This search finds the pressure that brings the lattice parameter a of AlRh (CsCl type) to 2.936 Å, with a tolerance of 0.003 Å. All runs were done with r2SCAN in VASP. Keep in mind that the calculations are available at 0, 5, 10 and 15 GPa and at no other settings.

The first run, at 0 GPa, gives 2.978 Å. The current value is too high, and pressure usually shortens the lattice parameters. This points to 10 GPa as the next setting. The run gives 2.936 Å. This falls inside the tolerance, so no further runs are needed. In total the search took two runs.